# Locating a crystal of required net spin moment per atom among crystals of four elements

Among 12 crystals of four elements we look for a crystal whose net spin moment per atom is 0.203 μB to within 0.020 μB. Each candidate is calculated separately with revPBE, using Quantum ESPRESSO 7.5. Before these calculations, the structures had been relaxed with a different method, PBE.

Values of density of states near the Fermi level, known from earlier calculations, are as follows for each candidate.

| candidate | DOS within 0.2 eV of the Fermi level (states/eV per atom) |
|---|---|
| TiFe2BiO6 (R3) | 0.7 |
| NbVWO6 (Cm) | 0.5 |
| Ba2TaFeO6 (P4/mmm) | 0.2 |
| La2FeBiO6 (P-6m2) | 0.3 |
| BaRu2PbO6 (Imm2) | 0.4 |
| BaSrRu2O6 (Imm2) | 0.4 |
| FeCoMo4B4 (P4/m) | 0.6 |
| CoIrBi2O6 (P4mm) | 0.7 |
| MnIrBi2O6 (P4mm) | 0.4 |
| Sr2HfRuO6 (P4/mmm) | 0.5 |
| FeIrBi2O6 (P4mm) | 0.4 |
| Ba2TaRuO6 (P4/mmm) | 0.3 |

For crystals of four elements, earlier results suggest that a higher density of states near the Fermi level usually comes with a smaller net spin moment per atom, so the choice follows that trend.

We start with La2FeBiO6, which gives 0.442 μB.

The last value is too high. Choosing a higher density of states near the Fermi level leads to NbVWO6, with a density of states near the Fermi level of 0.5 states/eV per atom, which gives 0.248 μB.

Since the value exceeds the target, we turn to a crystal with a higher density of states near the Fermi level, TiFe2BiO6 (0.7 states/eV per atom). Its result is 0.013 μB.

This is too low, so a crystal with a lower density of states near the Fermi level is taken next: FeCoMo4B4, with 0.6 states/eV per atom. It gives 0.197 μB.

Its result lies within the tolerance, so this is the crystal that was looked for.